Using PBEsol in Quantum ESPRESSO, I look for the biaxial strain in the (001) plane at which SiGe2C (P-4m2) reaches an elastic constant C33 of 172 GPa, within 3 GPa. Available settings: -3, -1.5, 0, +1.5 and +3 %. Calculations at other settings are not possible.

Starting at 0 %, I get 205 GPa. The value is above the target. To find the direction, I run a second point at -1.5 %, which gives 221 GPa. Drawing a straight line through the last two results puts the target near +3.1 %. At +3 %, the nearest setting, I obtain 170 GPa. This meets the target within the tolerance, which ends the search after three runs.